## The band gap across crystals that contain nitrogen: finding a match

Here the question is which crystal among 12 crystals that contain nitrogen reaches a band gap of 2.604 eV, within 0.200 eV. We calculate the band gap candidate by candidate with revPBE+D3(BJ) in Quantum ESPRESSO 7.5. Before these calculations, all structures were relaxed with a different method, PBE.

To guide the choice, the table below lists the mean atomic mass of each candidate, which is already known.

| candidate | structure | mean atomic mass (u) |
|---|---|---|
| Al3InAs2N2 | P3m1 | 47 |
| Si3N4 | P31c | 20 |
| MgSiN2 | Pna2_1 | 20 |
| InN | zinc blende | 64 |
| AlN | wurtzite | 20 |
| Al3GaP2N2 | Cmc2_1 | 30 |
| Si5GeN8 | R-3m | 23 |
| AlGa2In2N5 | C222_1 | 47 |
| Si3N4 | I-43d | 20 |
| Al6Sb4AsN | P3m1 | 61 |
| In2PN | P-4m2 | 69 |
| CuGe2N3 | Cmc2_1 | 42 |

For crystals that contain nitrogen, earlier results suggest that a higher mean atomic mass mostly goes with a smaller band gap. This trend helps us decide which candidate to try next.

We start with In2PN, whose band gap comes out as 0.000 eV. The result lies below the target. Following the rule of thumb, we pick a crystal whose mean atomic mass is lower, namely CuGe2N3 (42 u), and obtain 0.000 eV. That falls short of the target, so we move to Si3N4 (P31c), which has a lower mean atomic mass of 20 u. The calculation gives 4.706 eV. A straight line through the last two results puts the target at a mean atomic mass of about 30 u. Nearest remaining: Al3GaP2N2 (30 u), which gives 0.305 eV. From the last two results, a linear estimate gives a mean atomic mass of roughly 25 u. Among the candidates left, Si5GeN8 is nearest with 23 u. The result is 2.470 eV. With this result the search is over, because this crystal is the one being sought.